### Searching crystals that contain phosphorus for a target band gap

The task: find one of 13 crystals that contain phosphorus whose band gap is 0.809 eV, within 0.060 eV. We calculate candidates one by one with PBE+D3 in GPAW. We already know the formation energy of every candidate from earlier calculations. Here they are.

```
candidate,formation energy (eV/atom)
Al2SbP (P-4m2),-0.3329
Al2AsP (P3m1),-0.5482
Al3SbP2 (P3m1),-0.4067
AlGa4P5 (Imm2),-0.4744
GaP (zinc blende),-0.4336
In2SbP (P-4m2),-0.1530
AlGa2In2As3P2 (Cm),-0.3502
AlGa2In2P5 (Cm),-0.3992
GaP (R-3m),-0.3178
Ga3As2P (Imm2),-0.3784
Ga4Bi2SbP (I-42m),-0.1119
GaBPN (R3m),-0.4568
In3SbP2 (P3m1),-0.1724
```

Among crystals that contain phosphorus, a higher formation energy mostly goes with a smaller band gap, as earlier results show. This guides our next pick.

The first candidate is AlGa2In2P5. Its band gap comes out as 1.314 eV. We need a lower value, so we move to a higher formation energy. GaP (R-3m) has -0.3178 eV/atom and gives 0.785 eV. So this crystal is the one we want. The search ends.